The question is simple to state: what shear strain between [100] and [010] gives Cu3PSe2S2 (C2) a band gap of 0.33 eV, to within 0.01 eV? Calculations with PBE in GPAW provide the answer. The geometries were fixed in advance by a relaxation with PBEsol, and these calculations used them as they were. For this question, I am limited to 0, +2.25, +4.5 and +6.75 %.

My first run is at 0 %. The result is 0.42 eV. My first run used a setting at the end of the range, and its value came out too high. Only settings on one side remain, so I try +4.5 % next, which gives 0.37 eV. A straight line through the last two runs reaches the target at about +8.1 %. The nearest setting available is +6.75 %, which gives 0.33 eV. With this I have reached 0.33 eV within the tolerance, after three runs in all.